# Matching the density of states near the Fermi level of SrHg (CsCl type) to a goal through the share of Sr replaced by Ba

Using LDA in FLEUR, we look for the share of Sr replaced by Ba that brings the density of states near the Fermi level of SrHg (CsCl type) to 0.732 states/eV per atom, with a tolerance of 0.004 states/eV per atom. The structures used here come from an earlier relaxation with PBEsol. The available settings are limited to 0, 33.3, 66.7 and 100 %.

At 33.3 %, the first calculation yields 0.673 states/eV per atom.

Too low so far. To see which way the value moves, we make a second run at 100 %, which gives 0.735 states/eV per atom.

The result falls within the tolerance, so the search is finished after two runs.